Which of 13 crystals that contain sulfur has a volume per atom of 24.955 Å³, within 0.500 Å³? We calculated the volume per atom with rSCAN in GPAW, one candidate at a time.

The known values of the mean atomic mass for the candidates are given in the following table.

| candidate | mean atomic mass (u) |
|---|---|
| BaCu2S2 (I4/mmm) | 65.7 |
| Hg3TeSeS (P3m1) | 140.1 |
| MgZnS2 (P3m1) | 38.5 |
| Mg4Se3S (Pm-3m) | 45.8 |
| NaLiS (half-Heusler) | 20.7 |
| GeSnS2 (P4/mmm) | 63.9 |
| CuS (rock salt) | 47.8 |
| Ga2SeS (Pmn2_1) | 62.6 |
| SnS (rock salt) | 75.4 |
| BeS (zinc blende) | 20.5 |
| CuBSeS (I2_12_12_1) | 46.3 |
| HfS (NiAs type) | 105.3 |
| GeAs2Te3S (Imm2) | 91.0 |

Among crystals that contain sulfur, a higher mean atomic mass has mostly been found together with a larger volume per atom in earlier results, and the selection of candidates was guided accordingly.

For NaLiS, the first candidate, the calculation yields 19.653 Å³.

The value lies below the target. The next candidate, Ga2SeS, has a higher mean atomic mass of 62.6 u and gives 24.606 Å³.

The result lies within the tolerance, and this crystal is therefore the one sought.